We wish to know the biaxial strain in the (111) plane at which the strain normal to the plane of AlAs (zinc blende) comes to 1.48 %, give or take 0.10 %. Calculations with GFN1-xTB, carried out in tblite, will settle the question. It should be borne in mind that the computations are limited to -2, -1, +1 and +2 %.

A first calculation at +2 % yields -1.37 %. Our value is too low at this stage. Since a crystal that is stretched in a plane usually gets thinner across it, the next setting to try is -1 %, and it gives 0.70 %. The straight line through the last pair of points crosses the target at about -2.1 %, so the next run is at -2 %, the nearest setting. It yields 1.45 %. The value is now close enough to 1.48 %, and no further runs are needed.